Target electron affinity 1.597 eV, tolerance 0.100 eV, among 9 single layers. Calculations one candidate at a time, LDA in Quantum ESPRESSO. Before these calculations, each structure was relaxed with r2SCAN+D3(BJ). Earlier calculations give the following band gap for the candidates.

| candidate | band gap (eV) |
|---|---|
| Tl2O | 0.83 |
| SiH | 2.08 |
| AlHO2 | 4.31 |
| B2AsN | 1.14 |
| ZrBrN | 1.77 |
| ZnCdH4O4 | 2.21 |
| ZrNCl | 1.88 |
| Zr2Se3S | 0.49 |
| ZrHfS4 | 1.06 |

Guide for the search: in single layers, earlier results pair a larger band gap mostly with a smaller electron affinity. The first candidate, ZrBrN, gives 4.873 eV. Since the value is above the target, AlHO2 follows, with its larger band gap of 4.31 eV. It gives 1.545 eV. This crystal is the one sought. Search complete.